Target for this series: a mean nearest-neighbour distance of 2.464 Å for GaTlS2 (single layer), within 0.001 Å, by adjusting the biaxial strain in its plane. Calculations are done with LDA in SIESTA. It should be recorded that runs were possible at -1, 0, +1 and +2 % and at no other settings.

The first run, at -1 %, gave 2.454 Å.

Given that stretching a crystal usually moves its atoms apart, a value that is too low indicates on which side the next setting should lie. Accordingly, 0 % was chosen and gave 2.463 Å.

The result agrees with the target of 2.464 Å within the tolerance, so no further runs are needed. The search took two runs.